The question was at which strain along [001] under uniaxial stress the minimum direct gap of Zn2TeSe (P-4m2) would reach 1.40 eV, within 0.01 eV, and we answered it with r2SCAN+rVV10 calculations in VASP 6.6.1. The geometries came from an earlier relaxation with PBEsol. Only the settings 0, +1, +2 and +3 % are admissible for the calculations.

To begin with we ran at +1 %, and the result was 1.46 eV. Since the result was too high and one run said nothing about the direction, the next run went at +3 %. It came out at 1.39 eV. This result was close enough to the target of 1.40 eV, and the search ended after two runs. Interpolated between the runs, the exact value of 1.40 eV sat at about +2.71 %.